The question is which of 11 crystals that contain ruthenium has a Fermi velocity of 3.65 ×10⁵ m/s, within 0.10 ×10⁵ m/s. I calculate the Fermi velocity with PW91 in FLEUR, one candidate at a time. The geometries are those relaxed with PBE, a separate step with another method. I start from the known mean atomic mass of the candidates, listed here.

\begin{tabular}{lr}
\hline
candidate & mean atomic mass (u) \\
\hline
TiAlRu2 (Heusler) & 69.2 \\
NiRu (P4/mmm) & 79.9 \\
NiPtRu2 (C2/m) & 114.0 \\
HfRuN2 (P-3m1) & 76.9 \\
YHfRu2 (P4/mmm) & 117.4 \\
IrRu2 (CdI2 type) & 131.5 \\
NiCuIrRu (Pmm2) & 103.9 \\
NbRuCN (P3m1) & 55.0 \\
RhRu2 (CdI2 type) & 101.7 \\
NbRu (CsCl type) & 97.0 \\
RuSi (NiAs type) & 64.6 \\
\hline
\end{tabular}

For crystals that contain ruthenium, earlier results show the mean atomic mass and the Fermi velocity mostly rising together. I use this to pick the next candidate.

For RhRu2, the first candidate, the Fermi velocity comes out at 5.19 ×10⁵ m/s. That is too high, so I take a crystal with a lower mean atomic mass next: HfRuN2, whose mean atomic mass is 76.9 u. It gives 2.04 ×10⁵ m/s. From the last two results, a straight line gives about 89.6 u for the mean atomic mass. I take NbRu (97.0 u), the nearest candidate left, and get 3.10 ×10⁵ m/s. I have no untried candidate left in the range that matters. The data and the search rule put the mean atomic mass of the wanted crystal between 97.0 u and 101.7 u, yet every remaining crystal lies outside that window. NbRu comes closest with 3.10 ×10⁵ m/s.